A screen of crystals of space group Imm2 for a chosen formation energy

Among 13 crystals of space group Imm2, we look for a formation energy of −1.390 eV/atom. A deviation of up to 0.070 eV/atom is accepted. Candidates are calculated one by one with r2SCAN, using VASP 6.6.1.

We already know the mean nearest-neighbour distance of every candidate from earlier calculations. Here they are.

\begin{tabular}{lr}
\hline
candidate & mean nearest-neighbour distance (Å) \\
\hline
NbIrRu2O8 & 1.972 \\
Al2GaAs2P & 2.398 \\
AlIn2SbN2 & 2.167 \\
CsRbPdBr5F & 2.634 \\
PtGe2Te2Se & 2.569 \\
Zn2HgS3 & 2.367 \\
GeAs2Te2S2 & 2.423 \\
Al2InSbP2 & 2.452 \\
SrCaZr2O6 & 2.156 \\
Zn7SeS6 & 2.339 \\
Ga3Sb2As & 2.529 \\
TiTaVN3 & 2.103 \\
HfGa2Cu2SnO8 & 2.004 \\
\hline
\end{tabular}

Among crystals of space group Imm2, earlier results link mean nearest-neighbour distance and formation energy: those with a larger mean nearest-neighbour distance mostly have a higher formation energy. This helps us pick.

For NbIrRu2O8, the first candidate, the formation energy is −1.591 eV/atom. Since the result is too low, we choose a crystal with a larger mean nearest-neighbour distance. This is HfGa2Cu2SnO8, at 2.004 Å. Its result is −1.818 eV/atom. The result for HfGa2Cu2SnO8 moved away from the target. This goes against the rule of thumb. So mean nearest-neighbour distance is not all that counts. The search goes on. Since the result is too low, we choose a crystal with a larger mean nearest-neighbour distance. This is TiTaVN3, at 2.103 Å. Its result is −1.418 eV/atom. This crystal meets the target of −1.390 eV/atom. The search ends after three runs.